The question here is at which pressure the lattice parameter a of HfO2 (P2_1/c) reaches 5.01 Å, within 0.01 Å, and we answer it with PET-MAD-S 1.6 calculations in UPET 0.3.1. The calculations can only be carried out at 0, 3, 6 and 9 GPa, so the answer has to come from among these settings.

The first run, at 0 GPa, gives 5.13 Å. Our current value is too high. Physics points the way here: pressure usually shortens the lattice parameters. Following that, we moved to 3 GPa and obtained 5.10 Å. The direction is right but the step was too small. Going further to 9 GPa gives 5.01 Å. This lies within the tolerance of the target, so the search ends here, after three runs.